## Target electron affinity for ZnS (P6_3mc): scan of thickness of a film with (10-10) faces

Sought: the thickness of a film with (10-10) faces at which ZnS (P6_3mc) has an electron affinity of 4.007 eV, within 0.008 eV. Calculations with PBE in Quantum ESPRESSO 7.5. The available settings are limited to 6.7, 10, 13.3 and 16.7 Å.

Starting at 10 Å, the result is 3.941 eV. The result is too low, but a single run does not give the direction. At 13.3 Å: 3.990 eV. Right direction, not far enough. Next 16.7 Å: 4.011 eV. That matches 4.007 eV within tolerance, and the search stops here, after three runs.

Runs in chronological order:

```
thickness (Å)	electron affinity (eV)
10	3.941
13.3	3.990
16.7	4.011
```